Here we search for the share of Ti replaced by Sn that gives TiSeS (single layer) a mean nearest-neighbour distance of 2.4884 Å, within 0.0090 Å, using r2SCAN in the unnamed code. Only the settings 0, 33.3, 66.7 and 100 % are available for runs.

Start with 33.3 %: the result is 2.5067 Å.

That is too high, and one run does not show which way to go, so we try 0 %. It gives 2.4636 Å. The target of 2.4884 Å lies between the results for 0 % and 33.3 %, yet both miss the tolerance. We therefore report 33.3 %, the closer one, with 2.5067 Å. Drawing a line between the two results, we would reach the target near 19 %.